### Selecting from crystals that contain barium by formation energy

Which of 11 crystals that contain barium has a formation energy of -3.17 eV/atom, within 0.10 eV/atom? To answer this, we calculate the formation energy with PBEsol in GPAW, one candidate at a time. The following table shows the mean nearest-neighbour distance of the candidates, as found in earlier calculations.

```
candidate   structure  mean nearest-neighbour distance (Å)
BaRu2P2        I4/mmm                                2.527
BaGe2P2        I4/mmm                                2.706
Ba3SrSi8          R32                                2.715
BaMgF4           R-3m                                2.222
Ba2ScTaO6      P4/mmm                                2.166
BaSrZrTiO6       Pmm2                                2.110
Ba3HfTi2O9       P4mm                                2.160
Ba3SeO2        I4/mmm                                2.700
BaSrZr2O6        Pmm2                                2.211
BaAu2Se2       I4/mmm                                2.884
Ba4Sb3          I-43d                                3.472
```

Earlier results for crystals that contain barium show that those with a larger mean nearest-neighbour distance mostly have a higher formation energy, and this guides the choice of candidates.

The first candidate is BaSrZrTiO6, with a formation energy of -3.28 eV/atom. As the value falls short of the target, a crystal with a larger mean nearest-neighbour distance is chosen next. This is Ba3HfTi2O9, at 2.160 Å, and the result is -3.24 eV/atom. Since the result lies within the tolerance of the target, this is the crystal we were searching for.